The pressure at which Na2LiSc3S6 (P2/m) reaches a target lattice parameter b

This entry records a search for the pressure that brings the lattice parameter b of Na2LiSc3S6 (P2/m) to 3.58 Å, with a tolerance of 0.01 Å. Each run uses RPBE in SIESTA. Results can only be obtained for 0, 5, 10 and 20 GPa.

The first run, at 5 GPa, gives 3.76 Å. At this stage the result is too high. It is known that pressure usually shortens the lattice parameters, so the search moved to 10 GPa, which gave 3.68 Å. A linear estimate from the last two runs puts the target at roughly 16.3 GPa. The closest setting available is 20 GPa, and it gives 3.57 Å. That is close enough to the target of 3.58 Å, and the search stops after three runs.